# Screening films that contain silicon for a target electron affinity

The question is which of 12 films that contain silicon has an electron affinity of 1.97 eV, within 0.10 eV. The electron affinity is calculated for one candidate at a time with HSE03 in VASP. Structures used here come from an earlier relaxation with PBEsol. The table below lists the band gap for each candidate, taken from earlier calculations.

| candidate | crystal structure | film | band gap (eV) |
|---|---|---|---|
| Be3Si3SbP5(11-20) | – | 11 Å, Sb at the surface | 0.633 |
| SiGeN2O(100) | P2_1 | 19.2 Å | 4.190 |
| La2Si3N4O3(100) | P-42_1m | 11.7 Å | 2.714 |
| Si2Ge(11-20) | P3m1 | 3.9 Å, H-capped | 2.680 |
| SiGe3(100) | P-4m2 | 13.9 Å, H-capped | 1.329 |
| Si3SnF(100) | – | 13 Å, H-capped, F at the surface | 1.169 |
| SnSiO4(001) | P-42_1m | 11.9 Å | 1.409 |
| ZnSiN2(11-20) | R3m | 9.2 Å | 2.126 |
| SrCaAl4Si4(11-20) | – | 8 Å, Ca at the surface | 0.825 |
| SiC(10-10) | P6_3mc | 8.0 Å, H-capped | 3.528 |
| ZnSiAs2(110) | I-42d | 4.0 Å | 1.640 |
| Si3N4(0001) | P6_3/m | 7.3 Å | 2.981 |

In earlier results for films that contain silicon, the electron affinity is mostly smaller where the band gap is larger. This is used to choose the next candidate.

First in line is ZnSiN2(11-20), whose electron affinity is 3.91 eV. Too high. Next comes SiC(10-10), whose band gap is larger, at 3.528 eV, and its result is 2.00 eV. Thus the crystal being looked for is found after two runs.